**Setting the band gap of CdGeP2 (I-42d) by variation of biaxial strain in the (001) plane**

Calculations with HSE06, performed in the unnamed code, were used to establish at which biaxial strain in the (001) plane the band gap of CdGeP2 (I-42d) came to 1.71 eV within a tolerance of 0.01 eV. Only the settings -1, -0.5, 0, +0.5 and +1 % were accessible to the calculations.

Starting at 0 %, the calculation gave a value of 1.67 eV.

This was lower than the target. A single result did not show in which direction to move, so the calculation was repeated at +1 %, which gave 1.58 eV.

A linear estimate from the last two runs placed the target near −0.44 %. The run was made at the closest available setting, −0.5 %, and gave 1.71 eV.

As this was within the tolerance, the search stopped at that point.

The runs described above are listed below in the order in which they were made.

| strain (%) | band gap (eV) |
|---|---|
| 0 | 1.67 |
| 1 | 1.58 |
| −0.5 | 1.71 |